We looked for a crystal among 10 crystals of space group P4mm that contain oxygen whose band gap is 1.78 eV, with a tolerance of 0.06 eV. Each candidate was calculated in turn with PBEsol in VASP 6.6.1.

We start from the formation energies of the candidates, which were calculated before:

```
candidate   formation energy (eV/atom)
NaBiO2                          -1.271
Ta3NbO10                        -2.721
BaTiPb2O6                       -2.090
WSO6                            -1.391
K3TaNb2O9                       -2.683
BaYMnCuO5                       -2.317
TaNb2SbO10                      -2.284
CrIrBi2O6                       -1.137
SrZrTiPbO6                      -2.903
TiGe2SnO6                       -1.760
```

To pick candidates, we used a trend from earlier results for crystals of space group P4mm that contain oxygen. There, a higher formation energy mostly comes with a smaller band gap.

1. We started with BaYMnCuO5, which gives 0.00 eV.
2. The result is too low. SrZrTiPbO6, with a formation energy of -2.903 eV/atom, is a candidate with a lower formation energy, and it gives 1.80 eV.

So this is the crystal we were looking for.